### Effect of share of Ga replaced by Al on the density of GaCuS2 (R-3m)

The aim is the share of Ga replaced by Al giving GaCuS2 (R-3m) a density of 4.44 g/cm³, within 0.04 g/cm³, found by LDA+U calculations in VASP 6.6.1. The runs are restricted to 0, 33.3, 66.7 and 100 %.

At 33.3 % the result is 4.17 g/cm³. The value is too low, and one run does not show which way to go, so 0 % is tried next: 4.45 g/cm³. This meets the target within the tolerance and concludes the search.